Looking for the right effective hole mass among crystals of space group P3m1

There are 8 crystals of space group P3m1 to choose from, and the target is an effective hole mass of 0.27 mₑ, within 0.02 mₑ. Each candidate gets its own rev-vdW-DF2 calculation in CP2K 2026.2. The structures themselves come from an earlier relaxation with r2SCAN.

Each candidate's band gap has been calculated before, and the values are listed below.

```json
[
  {"candidate": "Zn3Te2Se", "band gap (eV)": 0.4},
  {"candidate": "SnC", "band gap (eV)": 1.7},
  {"candidate": "GeC", "band gap (eV)": 2.3},
  {"candidate": "Mg4SiGeO8", "band gap (eV)": 4.0},
  {"candidate": "MgZnSeS", "band gap (eV)": 1.8},
  {"candidate": "AlGa4BN6", "band gap (eV)": 2.4},
  {"candidate": "Al5BN6", "band gap (eV)": 4.2},
  {"candidate": "SiC", "band gap (eV)": 2.1}
]
```

Previous results offer a hint for crystals of space group P3m1: where the band gap is larger, the effective hole mass is mostly larger too.

Starting with GeC, the calculation gives 0.48 mₑ.

Above the target, then. Next in line is SiC, chosen for its smaller band gap of 2.1 eV, and it gives 0.65 mₑ.

Here SiC goes the wrong way, which shows that band gap is not the whole story. The search continues. Since the value is above the target, SnC follows, its band gap of 1.7 eV being smaller. It returns 0.28 mₑ.

This is the crystal the search was looking for, found after three runs.